Target: a shear modulus of 177.3 GPa for Si3Ge3N8 (R-3m), within 4.0 GPa. Variable: share of Si replaced by Sn. Method: PET-OMAD-S in UPET. For this search, runs are limited to 0, 33.3, 66.7 and 100 %.

The first run, at 100 %, gives 120.9 GPa. The first run used the outermost setting and gave a value that is too low. Only settings on one side remain, so the next run uses 66.7 %. It gives 138.8 GPa. The value approached the target but did not reach it. The next setting, 0 %, lies further on and gives 210.9 GPa. A straight line through the two latest results gives about 31 %. The nearest setting that can be used is 33.3 %. It gives 174.8 GPa. The value is within the tolerance. The search ends.